The question here is at which biaxial strain in the (010) plane the strain normal to the plane of NaLi2F3 (P2/m) reaches 0.349 %, within 0.070 %. It is answered with PET-MAD-S 1.6 calculations in UPET. For this question the available runs cover -1, -0.5, +0.5 and +1 % only.

Starting at -1 %, the calculation gives 0.698 %. The value so far is too high, and since a crystal that is stretched in a plane usually gets thinner across it, the next setting to try is -0.5 %, which gives 0.352 %. The result lies within the allowed deviation from the target, so the search ends after two runs.